### Memo: pressure needed to reach a target volume per atom for Sr2HfSnO6 (C2/m)

This memo reports a search for the pressure at which Sr2HfSnO6 (C2/m) has a volume per atom of 13.64 Å³, to within 0.02 Å³. All runs use optB88-vdW in CP2K. Only the following settings can be checked: 0, 1.5, 3 and 4.5 GPa.

First, at 0 GPa: 13.76 Å³. Current result: too high. It is known that pressure lowers the volume per atom. That points to 1.5 GPa, which gives 13.63 Å³. The result meets the target (13.64 Å³) within tolerance. Search complete.